The aim is to determine the share of Sc replaced by Y for which Sc3Ga2InN6 (Cm) attains a lattice parameter c of 5.72 Å, within a tolerance of 0.02 Å. The calculations are carried out in UPET 0.3.1 with PET-OMat-S. Calculations are available only at the following settings: 0, 33.3, 66.7 and 100 %.

The search begins at 66.7 %, where the result is 5.81 Å. The result lies above the target. To establish the direction of the trend, a second run is performed at 100 %, with the result 5.89 Å. Linear estimation from the two latest results suggests a setting of about 29 %. The nearest one available, 33.3 %, returns 5.73 Å. This lies within the tolerance around the target of 5.72 Å, and the search ends after three runs.